Calculations with r2SCAN in VASP determine the strain along the line at right angles to a shortest lattice vector under uniaxial stress that brings the band gap of WMoS4 (single layer) to 1.86 eV within 0.01 eV. Runs are possible only at -2, -1, 0, +1 and +2 %.

First run at 0 % gives 1.77 eV. Too low, direction unknown from one run. Second run at +2 % gives 1.59 eV. The last two runs, joined by a straight line, put the target near -1.0 %. At -1 %, the closest setting available: 1.86 eV. The search is complete after three runs, as this result lies within tolerance.